The aim is to find which of 13 point defects in crystals that contain oxygen has a change in volume per atom of 3.73 %, within 0.30 %. The change in volume per atom is calculated with HSE06 in the unnamed code, one candidate at a time.

Earlier calculations provide the distances to the site's neighbours below for the candidates.

```
candidate,crystal structure,defect,mean distance to neighbours (Å)
CaAl2O4,P2_1/m,"Pb-doped, cell of 28 atoms",2.2381
Ba2LaRuO6,P-1,"Se-doped, cell of 40 atoms",2.3995
LiTaO3,R3c,"P-doped, cell of 40 atoms",2.4269
Al2O3,R-3c,"Mo-doped, cell of 40 atoms",2.0606
GeO2,P3_121,"Bi-doped, cell of 27 atoms",2.0827
Si2N2O,Cmc2_1,"Pt-doped, cell of 40 atoms",1.9752
YAl3B4O12,R32,"Ga-doped, cell of 40 atoms",1.7600
BaZrO3,cubic perovskite,"H-doped, cell of 40 atoms",2.1790
Y2O3,P-3m1,5.56% As,2.7302
Ba2In2O5,Ima2,"S-doped, cell of 36 atoms",2.4284
LiNbO2,P6_3/mmc,6.25% Se,2.4397
BaNi2As2O8,R-3,"Ge-doped, cell of 52 atoms",1.7584
BaLa2PdO5,P4/mbm,"In-doped, cell of 36 atoms",2.0393
```

The choice is guided by earlier results for point defects in crystals that contain oxygen: where the distance to the site's neighbours is larger, the change in volume per atom is mostly larger as well.

The search begins with P-doped LiTaO3, at 4.26 %.

The result is too high. Next is Se-doped Ba2LaRuO6, whose distance to the site's neighbours is smaller (2.3995 Å), giving 3.75 %.

This is within tolerance of the target, 3.73 %, so this crystal is the one sought. The search took two runs.